Which of 10 single layers has an effective electron mass of 0.339 mₑ, within 0.020 mₑ? To find out, we calculate the effective electron mass with LDA in CP2K for one candidate after another. Earlier calculations provide the minimum direct gap for all candidates. They are collected here.

| candidate | minimum direct gap (eV) |
|---|---|
| Al4TeSeS2 | 1.39 |
| ZnSnSe2 | 1.27 |
| CrMoO6 | 1.42 |
| Bi2Sb2Te5S | 0.94 |
| Mo2SeS3 | 1.78 |
| BiPTe2Se | 0.91 |
| SnO2 | 3.25 |
| InCl3 | 3.88 |
| SnS2 | 1.83 |
| SnSe2 | 1.13 |

For single layers, earlier results suggest that a larger minimum direct gap usually comes with a larger effective electron mass, and the search follows this.

First we calculate BiPTe2Se, which gives 0.089 mₑ.

Since the value falls short of the target, SnS2 was taken next because of its larger minimum direct gap of 1.83 eV. The result is 0.334 mₑ.

That matches the target of 0.339 mₑ, so this crystal is the one sought.